The task is to find which of 12 crystals of three elements reaches an effective hole mass of 1.142 mₑ ±0.040 mₑ. Candidates are run one by one with LDA in SIESTA. The crystal structures used here were relaxed with r2SCAN+D3(BJ) first.

Here are the candidates with their minimum direct gap, taken from earlier calculations:

```
candidate          minimum direct gap (eV)
CdSe4S (Pmn2_1)                      0.561
Mo2TeSe3 (Imm2)                      0.891
Si3GeS8 (I-42m)                      1.235
ZrHf4Se10 (C2/m)                     0.447
In6Se5S (Cm)                         0.310
In2SeS (R3m)                         0.413
Sb4Se3S3 (Pm)                        0.922
MoTeSe (R3m)                         1.285
Ga2InSe3 (Cm)                        0.481
Ga3InSe4 (Cm)                        0.554
Sb4Se3S3 (Pmn2_1)                    1.002
ZrHf4S10 (C2/m)                      0.844
```

The choice uses a trend from earlier results for crystals of three elements: where the minimum direct gap is larger, the effective hole mass is mostly larger too.

The first candidate is Sb4Se3S3 (Pm), with an effective hole mass of 0.980 mₑ.

As the value fell short of the target, Sb4Se3S3 (Pmn2_1), whose minimum direct gap is larger at 1.002 eV, was calculated next and gave 0.877 mₑ.

That went against the rule of thumb: Sb4Se3S3 (Pmn2_1) is further from the target, so more than the minimum direct gap matters. As the value fell short of the target, Si3GeS8, whose minimum direct gap is larger at 1.235 eV, was calculated next and gave 0.888 mₑ.

Fell short. Next, MoTeSe, whose minimum direct gap is larger at 1.285 eV, gives 1.104 mₑ.

That is the one, so no further candidates need to be checked.